Pressure and the volume per atom of Sc2SiGeO7 (Cm)

In this example, runs with MACE-MPA-0 in MACE are made at different settings of pressure until the volume per atom of Sc2SiGeO7 (Cm) lies within 0.1 Å³ of 11.7 Å³. Runs can be carried out at 0, 4, 8 and 12 GPa, and at no other setting.

We begin at 0 GPa, which yields 12.3 Å³.

So far the value is too high. It is known that pressure lowers the volume per atom. The search therefore moves to 4 GPa, with the result 12.0 Å³.

A straight line through the last two points puts the target near 8.0 GPa. We run at 8 GPa, the nearest available setting, and obtain 11.7 Å³.

Since this value is within the tolerance, no further run is needed. In total, the search took three runs.